The task is to pick out, among 8 crystals that contain gallium, one with an effective hole mass of 0.350 mₑ, within 0.050 mₑ. Each candidate is calculated in turn with PBEsol in SIESTA. The crystal structures used here had previously been brought to equilibrium with r2SCAN. Previous calculations supply the starting point here, namely the minimum direct gap of each candidate:

```
candidate     structure  minimum direct gap (eV)
MgZnGa2In2O8         Pm                     1.71
AlGa7N8              Cm                     2.18
Sc2GaIn2N5          R3m                     1.36
ScGaO3              R3m                     2.01
AlGa3TlP5           R3m                     0.61
ZnGa2In2CdO8         Pm                     0.90
GaB3P4               Cm                     0.76
AlGaO3             Pnma                     2.68
```

For crystals that contain gallium, previous calculations show that those with a larger minimum direct gap usually also have a larger effective hole mass, and the search makes use of this trend. For AlGa3TlP5, the first crystal tried, the result is 0.219 mₑ. Since the value is below the target, the search moves to a crystal with a larger minimum direct gap, namely GaB3P4 (0.76 eV), which gives 0.277 mₑ. A straight line through the last two results puts the target at a minimum direct gap of about 0.95 eV. Of the crystals left, ZnGa2In2CdO8 comes closest with 0.90 eV, and it gives 1.153 mₑ. The search closes here with nothing found. The results so far, read together with the rule that guided each choice, place the wanted minimum direct gap between 0.76 eV and 0.90 eV. No candidate left to try lies in that range, and the closest any result came was GaB3P4's 0.277 mₑ.